### Crystals of two elements screened for a target Young's modulus

The goal is a Young's modulus of 68.6 GPa, within 9.0 GPa, and the candidates are 12 crystals of two elements. Calculations with PBE in GPAW are done for one candidate at a time. From earlier calculations, the mean nearest-neighbour distance is already known for each candidate. The values are as follows.

\begin{tabular}{lr}
\hline
candidate & mean nearest-neighbour distance (Å) \\
\hline
GeS (R3m) & 2.56 \\
Si2Ge (P-3m1) & 2.39 \\
RbCl (CsCl type) & 3.46 \\
SrCl2 (fluorite) & 3.05 \\
Li3Bi (Fm-3m) & 2.91 \\
Ti3Ta (Fm-3m) & 2.83 \\
MgTe (rock salt) & 2.98 \\
LiCl (rock salt) & 2.57 \\
YN (zinc blende) & 2.28 \\
Fe3Si (Fm-3m) & 2.43 \\
YTe (zinc blende) & 2.97 \\
ReW (Cmmm) & 2.72 \\
\hline
\end{tabular}

The selection is guided by a trend seen in earlier results for crystals of two elements: a larger mean nearest-neighbour distance mostly comes with a lower Young's modulus.

The first candidate is Li3Bi, and its Young's modulus comes out at 51.2 GPa.

Since the value is too low, the next choice is Ti3Ta, with a smaller mean nearest-neighbour distance of 2.83 Å. The result is 53.6 GPa.

A straight line through the last two results puts the target at a mean nearest-neighbour distance of about 2.33 Å. Of the candidates left, YN comes nearest, at 2.28 Å, and it gives 90.2 GPa.

A linear estimate puts the target at a mean nearest-neighbour distance of about 2.60 Å. Of the remaining crystals, LiCl comes closest with 2.57 Å, and its calculation gives 52.4 GPa.

A linear estimate from the last two results places the target near a mean nearest-neighbour distance of 2.45 Å. The closest remaining candidate is Fe3Si (2.43 Å), which gives 239.3 GPa.

From the last two results, a straight line reaches the target at a mean nearest-neighbour distance of roughly 2.56 Å. The remaining candidate closest to this is GeS, at 2.56 Å, and it gives 67.3 GPa.

With 67.3 GPa, GeS meets the target of 68.6 GPa. This took six runs.